## Adjusting the biaxial strain in the (0001) plane to obtain a given mean nearest-neighbour distance in LuSi2 (P6/mmm)

At which biaxial strain in the (0001) plane does the mean nearest-neighbour distance of LuSi2 (P6/mmm) come to 2.615 Å, within 0.001 Å? I answered this with calculations using PBE in GPAW 26.7.0. Only 0, +0.5, +1 and +1.5 % can be used as settings.

A first run at 0 % results in 2.586 Å. I found the value to be too low. As stretching a crystal usually moves its atoms apart, the next setting to try was +0.5 %, and it gave 2.596 Å. Drawing a straight line through the two most recent results puts the target at roughly +1.45 %. The nearest setting I can use is +1.5 %. It gives 2.615 Å. This falls within the tolerance, which ends the search after three runs.